Which of 16 crystals that contain zinc has a minimum direct gap of 1.10 eV, within 0.10 eV? The minimum direct gap is calculated for one candidate at a time with r2SCAN in VASP. All calculations start from structures previously relaxed with PBEsol. The following table gives the known mean atomic mass of every candidate.

| candidate | structure | mean atomic mass (u) |
|---|---|---|
| ScZnGaO4 | R3m | 34.87 |
| ZnCdW2O8 | P2 | 56.12 |
| MgZnCd2O4 | Cm | 47.31 |
| ZnCdSn2O4 | Pmm2 | 59.90 |
| Zn4PbS5 | R3m | 62.90 |
| Cu2ZnSnS4 | I-42m | 54.93 |
| ZnCu2GeSe4 | I-4 | 72.62 |
| La2ZnO4 | I4/mmm | 58.17 |
| ZnCr2O4 | I4_1/amd | 33.34 |
| Zn2CdO3 | I-4m2 | 48.53 |
| ZnHgS2 | P-6m2 | 82.52 |
| ZnSnO3 | C2/m | 46.42 |
| Zn2Pb2TeSe3 | Pm | 113.71 |
| ZnO | zinc blende | 40.69 |
| MgSc4ZnO8 | F-43m | 28.39 |
| MgZnO2 | P4mm | 30.42 |

Earlier results for crystals that contain zinc show that those with a higher mean atomic mass mostly have a smaller minimum direct gap. This guides the choice. The first candidate is Zn2CdO3, with a calculated minimum direct gap of 0.54 eV. The value is below the target, so ZnO comes next. Its mean atomic mass, 40.69 u, is lower, and its result is 1.13 eV. It matches the target of 1.10 eV. Search complete after two runs.